This example asks at which share of Nb replaced by Hf the lattice parameter c of Nb2AsP (Cm) equals 10.1489 Å, to within 0.0050 Å. We answer it by calculations in VASP with PBEsol. Calculations are available only at the following settings: 0, 5.56, 8.33 and 16.67 %.

At 16.67 %, the first calculation gives 10.2236 Å.

Since the first run already sat at one end of the range of settings and its value was too high, the remaining candidates all lie on one side of it. Of these, 5.56 % comes next, and it gives 10.1480 Å. The search therefore ends after two runs, since the result is within the tolerance.